Among 10 crystals that contain calcium, the aim was to find one with a formation energy of -0.906 eV/atom within 0.100 eV/atom. The formation energy was calculated for one candidate at a time with SevenNet-l3i5 in SevenNet 0.13.0.

Previously calculated values of the volume per atom for the candidates are summarised below.

```
candidate,volume per atom (Å³)
Ca2TiRuO6 (P4/mmm),11.893
CaSc2TiO6 (R3),12.165
SrCaHfSnO6 (F-43m),13.827
Ca3Al2GaSb (Imm2),27.061
CaF2 (fluorite),13.952
SrCa3O4 (R-3m),15.020
CaRuTeO2 (P4/mmm),18.264
Ca2ZrTiO6 (I4/m),12.541
CaHF (half-Heusler),13.643
CaCN2 (R-3m),14.851
```

Candidates were selected using the trend found earlier for crystals that contain calcium: a larger volume per atom mostly came with a higher formation energy. The first candidate was Ca2ZrTiO6, for which the formation energy came out as -3.145 eV/atom. The value was below the target. A crystal with a larger volume per atom, Ca3Al2GaSb at 27.061 Å³, was calculated next and yielded -0.494 eV/atom. The result was too high, so a crystal with a smaller volume per atom was chosen next: CaRuTeO2, with a volume per atom of 18.264 Å³. It gave -0.847 eV/atom. With this result, the crystal that was looked for had been found.